Which of the crystals of three elements has the wanted minimum direct gap

Which crystal, of 12 crystals of three elements, reaches a minimum direct gap of 1.3 eV, within 0.2 eV? Candidates are calculated singly with r2SCAN in GPAW. Atomic positions and cells were first relaxed with PBEsol.

Candidates with their known mean atomic mass:

| candidate | structure | mean atomic mass (u) |
|---|---|---|
| Al5As4P | Imm2 | 47 |
| Y2ZnSe4 | spinel | 80 |
| ScNiSb | half-Heusler | 75 |
| ScAlO3 | R3c | 24 |
| AlGa3Sb4 | P3m1 | 90 |
| In2MoO6 | P-31m | 47 |
| Li3AgF4 | R-3m | 26 |
| LaYO3 | P3m1 | 55 |
| Zn3SeS2 | P6_3mc | 57 |
| Sc2AlN3 | P-3m1 | 26 |
| CdCS3 | R-3c | 44 |
| GaAlAs2 | R3m | 62 |

Among crystals of three elements, a higher mean atomic mass has mostly gone with a smaller minimum direct gap in earlier results. The choice follows this trend.

First: ScAlO3. Result: 5.4 eV. That is too high, so the next candidate has a higher mean atomic mass: Y2ZnSe4, at 80 u. It gives 0.6 eV. The last two results, joined by a straight line, reach the target at a mean atomic mass of about 72 u. Of those left, ScNiSb (75 u) is closest. It gives 1.4 eV. This crystal meets the target of 1.3 eV, and the search ends after three runs.